This exercise finds the pressure giving Li2WSnO6 (P4/m) a lattice parameter c of 3.876 Å, within 0.003 Å. All runs are PBEsol calculations in the unnamed code. Only the settings 0, 2.5, 5 and 10 GPa are available for runs.

The search begins at 0 GPa, with a result of 3.889 Å. So far the result is too high. We know that pressure usually shortens the lattice parameters. This points to 2.5 GPa as the next setting, which gives 3.875 Å.

The result lies within the tolerance, and the target of 3.876 Å is met after two runs. The exact value 3.876 Å would lie at about 2.32 GPa, interpolating between the runs.